**Mean nearest-neighbour distance of HfSn3S8 (single layer) versus biaxial strain in its plane: search for a target value**

The aim is to find the biaxial strain in its plane at which the mean nearest-neighbour distance of HfSn3S8 (single layer) reaches 2.549 Å, within 0.001 Å. Calculations with PBEsol in Quantum ESPRESSO are used. Results can be obtained for -1, 0, +1 and +2 %, but not for intermediate or other settings.

We start at 0 % and obtain 2.558 Å.

The current value is too high, and stretching a crystal usually moves its atoms apart. The search therefore moves to -1 %, which yields 2.549 Å. With the target of 2.549 Å met within tolerance, no further run is needed. The search took two runs.